The biaxial strain in the (11-20) plane at which the strain normal to the plane of AlGa2As2P (P3m1) reaches -0.8 %, within 0.1 %, was sought by calculations at the SCAN level with VASP 6.6.1. For this search, computations are limited to the settings -1.5, -0.75, +0.75 and +1.5 %.

A first calculation was made at +0.75 %, yielding -0.4 %. A value that is too high has been obtained up to this point. Since a crystal that is stretched in a plane usually gets thinner across it, the setting +1.5 % is selected next, and the result is -0.8 %. The tolerance is met, and the search is concluded with two runs in total.